### Finding the thickness of a film with (11-20) faces that gives GaBN2 (P3m1) a target electron affinity

The question here is at which thickness of a film with (11-20) faces the electron affinity of GaBN2 (P3m1) reaches 3.59 eV, within 0.03 eV, and we answer it with LDA calculations in GPAW 26.7.0. The geometries were taken from an earlier relaxation with r2SCAN. The calculations can only be carried out at 4.3, 5.7, 7.2 and 8.6 Å, so the answer has to come from among these settings.

The first run, at 7.2 Å, gives 3.49 eV. This is too low, and a single run does not tell us which way to go, so a second run is made at 4.3 Å. It gives 4.08 eV. Since the results at 4.3 Å and 7.2 Å bracket the target, we try 5.7 Å, which lies between them, and get 3.57 eV. With that, the result sits within the tolerance of the target, and the search closes after three runs.

The table below lists every run described above, in the order they were carried out.

| thickness (Å) | electron affinity (eV) |
|---|---|
| 7.2 | 3.49 |
| 4.3 | 4.08 |
| 5.7 | 3.57 |